Finding the biaxial strain in the (100) plane that gives Si8GeC7 (Pm) a wanted density

At which biaxial strain in the (100) plane does the density of Si8GeC7 (Pm) reach 3.375 g/cm³, within 0.007 g/cm³? This is answered with PBEsol calculations in GPAW. Possible runs are restricted to the settings -1, 0, +1 and +2 %.

We start at 0 % and obtain 3.471 g/cm³.

So far the result is too high. From physics we know that stretching a crystal usually lowers its density. Following that, the next run is at +2 %, which gives 3.376 g/cm³.

With this, the target 3.375 g/cm³ is met within the tolerance. The search is complete.